### Setting the lattice parameter a of Sn2Se6C (C222) by varying the pressure

At which pressure does the lattice parameter a of Sn2Se6C (C222) reach 5.571 Å, within 0.040 Å? Runs with PBEsol in VASP answer this. Only the settings 0, 1.5, 3, 4.5 and 6 GPa are available for calculation, and no values in between can be run.

At 4.5 GPa, the first calculation gives 5.754 Å. It is known that pressure usually shortens the lattice parameters. Because the current value is too high, the next run used 6 GPa and obtained 5.591 Å. Since the result is within the tolerance, the search ends.